This report tracks a search: we vary the biaxial strain in the (11-20) plane for ScInCu2O4 (P-3m1) until its band gap reaches 0.55 eV within 0.01 eV, calculating with PBE in GPAW. We restrict the search to -0.75, 0, +0.75 and +1.5 %, since the setup allows runs at these settings only.

We begin with a run at 0 %, which gives 0.63 eV. Since the value is too high and one point gives no direction, we make a second run at -0.75 %. It yields 0.67 eV. By a linear estimate, the target lies at about +1.50 %. The run at +1.5 %, the nearest available setting, gives 0.51 eV. Drawing a straight line through the last two results, we expect the target at about +0.94 %. The closest setting we can use is +0.75 %, which gives 0.57 eV. No setting meets the tolerance. The neighbouring settings +0.75 % and +1.5 % bracket 0.55 eV, and +0.75 % comes closest with 0.57 eV. Interpolating linearly between them puts the target at about +1.00 %.